Goal: the biaxial strain in the (010) plane at which AlNiCu2 (P2/m) has a volume per atom of 12.41 Å³, within 0.02 Å³. Calculations with optB88-vdW in VASP. Settings other than 0, +1.2, +2.4 and +3.6 % cannot be run.

Start at 0 %, giving 12.13 Å³. The result so far is too low, and stretching a crystal usually gives it more volume. +1.2 % is therefore next and gives 12.28 Å³. By a linear estimate the target lies at about +2.2 %. Next run at +2.4 %, the nearest setting: 12.42 Å³. This lies within tolerance. No further runs are needed.